Searching crystals of space group P1 for a target band gap

One at a time, 10 crystals of space group P1 are calculated with PBE+D3(BJ) in GPAW until one reaches a band gap of 2.418 eV, within 0.100 eV. Before these calculations, all structures had been relaxed with PBEsol. For guidance, the mean atomic mass of each candidate is given here.

```
candidate    mean atomic mass (u)
Na6AsPSe4S4                  43.0
In2SbAs                     106.6
Na2ZnSnO4                    36.8
SiGeSn2O8                    38.8
ZnHg2PbTe4                  148.0
Al5In3O12                    33.6
AlGa2In2As5                  77.1
SiO2                         20.0
AlGa2In2Sb5                 100.5
Al3Ga2InN6                   34.9
```

Among crystals of space group P1, earlier results link a higher mean atomic mass to a smaller band gap in most cases. The search uses this. For Na6AsPSe4S4, the first candidate, the band gap comes out as 1.007 eV. This is too low, so the next candidate has a lower mean atomic mass: SiO2, at 20.0 u. It gives 6.456 eV. The last two results, joined by a straight line, place the target at a mean atomic mass of about 37.0 u. Na2ZnSnO4, at 36.8 u, is nearest and gives 1.483 eV. Drawing a straight line through the two latest points gives a mean atomic mass near 33.6 u, so Al5In3O12 (33.6 u) is next. It gives 2.960 eV. The value exceeds the target, which points to a higher mean atomic mass. Al3Ga2InN6, with 34.9 u, gives 2.410 eV. This crystal is the one sought, and the search ends.